Among 12 crystals of space group P2/m, I look for one with a density of states near the Fermi level of 0.273 states/eV per atom, allowing 0.040 states/eV per atom either way. Each candidate is calculated separately with PBE in CP2K 2026.2. All structures come from an earlier relaxation with PBEsol. As a guide, here is the known mean atomic mass of each candidate.

```
candidate	mean atomic mass (u)
Ta5Nb	166.3
CrCoB8	19.7
NiCuSe2S2	57.4
TaNbW2	160.4
CrRuB8	24.0
MnCoSb4	100.2
ZnReS4	63.3
CrFeB8	19.4
ZrNb7	92.7
TaNbC	95.3
LaVMo2	95.4
MnFeB8	19.7
```

For crystals of space group P2/m, earlier results suggest that the density of states near the Fermi level is mostly higher where the mean atomic mass is higher. I let this guide the search.

I begin the search with MnCoSb4 and obtain a density of states near the Fermi level of 0.416 states/eV per atom.

Too high, so the next candidate should have a lower mean atomic mass. I pick ZrNb7, with 92.7 u, which gives 1.544 states/eV per atom.

For ZrNb7 the result went against the rule of thumb and away from the target. This tells me that more than the mean atomic mass matters, and I go on with the search. Since the value is too high, I choose a crystal with a lower mean atomic mass, namely CrFeB8 at 19.4 u. Its result is 0.179 states/eV per atom.

If I draw a straight line through the last two results, the target falls at a mean atomic mass of about 24.4 u. The closest remaining candidate is CrRuB8, at 24.0 u, and it yields 0.288 states/eV per atom.

This candidate is the one I wanted, found after four runs.